**BaSrHf2O6 (P4/mmm): finding the pressure that gives the wanted volume per atom**

The volume per atom of BaSrHf2O6 (P4/mmm) should come to 13.799 Å³ (tolerance 0.030 Å³). The pressure is varied, and each setting is calculated with SevenNet-0 in SevenNet 0.13.0. We can set up runs at 0, 3, 6 and 9 GPa and at no other setting.

Run 1, at 0 GPa, yields 14.511 Å³. So far the value is too high. Known from physics: pressure lowers the volume per atom. Next run uses 6 GPa and gives 14.026 Å³. Drawing a straight line through the two latest results points to roughly 8.8 GPa. At 9 GPa, the nearest setting, the value is 13.811 Å³. This meets the target of 13.799 Å³. Search ends.